## Finding the strain along [1-100] under uniaxial stress that gives Li13Sn5 (P-3m1) the wanted transverse strain

So, for Li13Sn5 (P-3m1), we're looking for the strain along [1-100] under uniaxial stress where the transverse strain comes out at -0.23 %, within 0.02 %. Each run is a PBEsol calculation in the unnamed plane-wave code. Before guessing, remember that the setting can only be -1.6, -0.8, +0.8 and +1.6 %, because those are the runs we are able to do.

Our first run is at -1.6 %, and it returns 0.24 %. With the value too high, and given that a crystal that is stretched in one direction usually shrinks across it, the next setting to try is -0.8 %. It gives 0.11 %.

A linear estimate from the last two runs points to about +1.29 %. Taking the nearest available setting, +1.6 %, we get -0.24 %. That is within the tolerance, so we stop.

To keep track, the table below lists every run in the order we made them.

\begin{tabular}{lr}
\hline
strain (\%) & transverse strain (\%) \\
\hline
-1.6 & 0.24 \\
-0.8 & 0.11 \\
1.6 & -0.24 \\
\hline
\end{tabular}